At which share of In replaced by Al does GaIn3As3P (Pm) have a lattice parameter c of 16.0315 Å? A deviation of up to 0.0500 Å is accepted. The search uses PET-OMat-S calculations run in UPET 0.3.1. No runs can be made at settings other than 0, 33.3, 50, 83.3 and 100 %.

The first run is made at 0 %. It gives 17.0214 Å.

The first run used a setting at one end of the range. Its result was too high. Only settings on one side now remain. The next run uses 33.3 %. It gives 16.6909 Å.

Drawing a straight line through the last two runs puts the target at about 100 %. The run is made at 100 %, as close as possible. It gives 16.0628 Å.

The condition is fulfilled. No further runs are needed.